Goal: find the pressure at which the lattice parameter b of SiGe (Cm) reaches 3.939 Å, within 0.003 Å. We run optB88-vdW calculations in CP2K. We can run the calculations only at 0, 1, 2 and 3 GPa.

At 2 GPa the calculation returns 3.946 Å. We know that pressure usually shortens the lattice parameters. With the value too high, the next setting is 3 GPa, and it returns 3.929 Å. The available settings offer no match. 2 GPa and 3 GPa are neighbours whose results enclose 3.939 Å, and both miss it by more than the tolerance. The nearest is 2 GPa, which gives 3.946 Å, and a straight line between the results crosses the target near 2.4 GPa.